This section identifies which of 11 films with (11-20) faces reaches an ionisation energy of 5.05 eV to within 0.10 eV. Each candidate is calculated in turn with r2SCAN in the unnamed code.

Values of band gap for all candidates, known from earlier calculations, are collected in the table below.

| candidate | crystal structure | film | band gap (eV) |
|---|---|---|---|
| Be3CdSeS3(11-20) | R3m | 5.4 Å | 2.318 |
| CoAgO2(11-20) | R-3m | 8.5 Å | 0.600 |
| SiGe3Sn2(11-20) | P3m1 | 4.2 Å, H-capped | 2.033 |
| ScAl6In2N9(11-20) | – | 10 Å, Sc at the surface | 1.942 |
| LiGaTe2(11-20) | – | 11 Å, Te at the surface | 1.026 |
| TiO2(11-20) | P6_222 | 6.7 Å | 3.162 |
| Mg3N2(11-20) | R-3c | 10.8 Å | 0.862 |
| BaNiF6(11-20) | R-3m | 3.7 Å | 2.089 |
| Al4GaAs4P(11-20) | R3m | 8.0 Å | 1.504 |
| MgAlInO4(11-20) | R3m | 8.3 Å | 2.431 |
| MgCd2O3(11-20) | P3m1 | 7.0 Å | 1.461 |

Earlier results for films with (11-20) faces link a larger band gap to a higher ionisation energy in most cases, and the candidates are chosen accordingly.

The calculation begins with ScAl6In2N9(11-20) and yields 4.60 eV.

This is below the target, so a crystal with a larger band gap is next: BaNiF6(11-20), with 2.089 eV. It gives 8.70 eV.

Being above the target, the result calls for a smaller band gap. The next candidate, SiGe3Sn2(11-20) at 2.033 eV, gives 5.08 eV.

SiGe3Sn2(11-20) meets the target with 5.08 eV, after three runs.